Looking among crystals that contain magnesium for one with a given minimum direct gap

The question is which of 11 crystals that contain magnesium has a minimum direct gap of 4.409 eV, within 0.090 eV. The minimum direct gap is calculated for one candidate at a time with r2SCAN in GPAW. Earlier calculations already give the mean nearest-neighbour distance for every candidate, as listed here:

```
candidate      structure  mean nearest-neighbour distance (Å)
Mg2AlAgSe4         I-42m                                2.475
Mg2GaAgSe4        Pmn2_1                                2.482
MgZnSe2             R-3m                                2.685
MgCdS2              P3m1                                2.477
MgCd2S3           P6_3mc                                2.497
CaMg2BiAs           P3m1                                2.827
Mg2Sn       antifluorite                                2.926
Mg4Se3S             P3m1                                2.524
SrMg2As2           P-3m1                                2.782
MgH2                Pbcn                                1.906
MgSn2O3             P3m1                                2.094
```

For crystals that contain magnesium, earlier results show that the minimum direct gap is mostly smaller where the mean nearest-neighbour distance is larger, so the search follows that trend.

For the first candidate, CaMg2BiAs, the calculated minimum direct gap is 1.147 eV.

The value falls short, so the next choice is MgH2, whose mean nearest-neighbour distance of 1.906 Å is smaller. Its result is 4.430 eV.

This is the one we were after, which ends the search after two runs.